The search seeks, among 9 crystals that contain niobium, one with a refractive index of 2.80 to within 0.03, calculating each candidate in turn with PBE in Quantum ESPRESSO. Before these calculations, the structures were relaxed with PBEsol.

Earlier calculations provide the band gap for every candidate, as shown below.

```
candidate,structure,band gap (eV)
NbCu3Te4,P-43m,0.892
Li3NbS4,P-43m,2.830
Li2NbAgS4,P-42m,2.114
SrNb2O6,P4/mmm,1.568
LiNbO3,R3c,3.523
KNbO3,Amm2,1.995
RbNbO3,Amm2,2.219
NaLiNb2O6,R3,3.186
NbCu3Se4,P-43m,1.368
```

The choice is guided by earlier results for crystals that contain niobium, in which the refractive index is mostly lower where the band gap is larger. The first candidate, Li3NbS4, gives a refractive index of 1.76. Too low, so the search turns to a smaller band gap, choosing NbCu3Te4 (0.892 eV), which gives 3.28. From the last two results, a linear estimate gives a band gap of about 1.504 eV. The closest candidate left is SrNb2O6 (1.568 eV), which gives 2.45. A straight line through the last two results puts the target at a band gap of about 1.283 eV. Of those left, NbCu3Se4 comes nearest (1.368 eV) and gives 2.79. At 2.79, NbCu3Se4 meets the target of 2.80 in four runs.